The target is an effective hole mass of 1.021 mₑ for MoTeSe (P6_3mc), with an accepted deviation of 0.010 mₑ. The required pressure is found from a series of LDA calculations in FLEUR MaX-R8.1. The geometries are those obtained from an earlier relaxation with rev-vdW-DF2. Only the settings 0, 2, 4 and 8 GPa are available for runs.

Starting at 0 GPa, the first result is 1.170 mₑ. The first run was made at the extreme setting of the range, and the value obtained there was too high. Only settings on one side remain, so 2 GPa is run next. It gives 1.056 mₑ. The direction of the last step was correct, but its size was too small. A further step to 8 GPa gives 0.942 mₑ. From a linear estimate based on the last two results, the target is expected near 3.8 GPa. The closest setting that can be used is 4 GPa, where 1.000 mₑ is obtained. No setting meets the tolerance. The target of 1.021 mₑ lies between the results for the neighbouring settings 2 GPa and 4 GPa, but neither result is close enough. The closest is 4 GPa, with 1.000 mₑ. A straight line between the two results reaches the target at about 3.3 GPa.